## Matching a target band gap within a set of crystals of space group Imm2

Target: a band gap of 1.47 eV, within 0.10 eV, among 14 crystals of space group Imm2. Each candidate is calculated in turn with HSE06 in VASP 6.6.1. Known mean nearest-neighbour distance of the candidates, from previous calculations:

```
candidate	mean nearest-neighbour distance (Å)
Li2SiTe3	2.5654
Al4GaAs3P2	2.4091
Al2GaSb3	2.6644
Ba3SrNi4O8	2.0675
Al2GaAs3	2.4570
Al4GaSb3P2	2.5119
AlGaTeS2	2.3438
Ga3In2As5	2.4899
Be8S7O	1.9496
Li2SnTe3	2.7313
Al2GaN3	1.8948
Al2GaP3	2.3667
In2BP3	2.1801
Ga3Sb2As5	2.4858
```

Earlier results for crystals of space group Imm2 show that those with a larger mean nearest-neighbour distance mostly have a smaller band gap. This was used to guide the choice.

A first calculation, for Ba3SrNi4O8, gives 3.08 eV.

The result is too high, so a crystal with a larger mean nearest-neighbour distance is taken next: Al4GaAs3P2, with 2.4091 Å. It gives 2.09 eV.

The last two results, joined by a straight line, point to a mean nearest-neighbour distance of about 2.6230 Å. Nearest among those left is Al2GaSb3 (2.6644 Å), which gives 1.41 eV.

The crystal sought has been found.